# Search among crystals of space group P1 for a target band gap

The search covers 8 crystals of space group P1, with a target band gap of 4.58 eV and a tolerance of 0.05 eV. Calculations are made with PBE+D3 in SIESTA 5.4.2, one candidate at a time.

The formation energy of each candidate is known from earlier calculations and is listed below.

| candidate | formation energy (eV/atom) |
|---|---|
| SiGe3As4O2 | -0.437 |
| Mg2Zn4CdSnO8 | -1.671 |
| Si2SnS2O4 | -1.816 |
| Si2SnS5O | -0.943 |
| Si2SnS3O3 | -1.448 |
| AlInP6O18 | -2.153 |
| Zn4Si2GeSnN8 | -0.583 |
| Si3GeAs4O2 | -0.595 |

The choice is guided by a trend seen in earlier results for crystals of space group P1: as the formation energy rises, the band gap mostly falls.

For Si3GeAs4O2, the first candidate, the band gap comes out as 0.69 eV.

This is too low, so a crystal with a lower formation energy is taken next: Si2SnS2O4, with -1.816 eV/atom. It gives 1.63 eV.

Since the value is too low, AlInP6O18 is calculated next for its lower formation energy of -2.153 eV/atom. The result is 4.56 eV.

The search among the crystals ends here, since this one fulfils the condition.